## Finding the share of Rb replaced by Cs that gives RbCl (CsCl type) the wanted density

At which share of Rb replaced by Cs does the density of RbCl (CsCl type) reach 3.57 g/cm³, within 0.04 g/cm³? I ran vdW-DF-cx calculations in SIESTA to find out. The runs are limited to the following settings: 0, 25, 50, 75 and 100 %.

At 25 % the result is 3.68 g/cm³.

Above target. To see which way to go, the next run is at 75 %, with 4.08 g/cm³.

Drawing a straight line through the last two results puts the target near 11 %. I ran the nearest setting, 0 %, and got 3.47 g/cm³.

Neither 0 % nor 25 % gets within the tolerance, although the target of 3.57 g/cm³ lies between their results and the two settings are neighbours. Closest result: 3.47 g/cm³, from 0 %. By linear interpolation the target corresponds to about 12 %.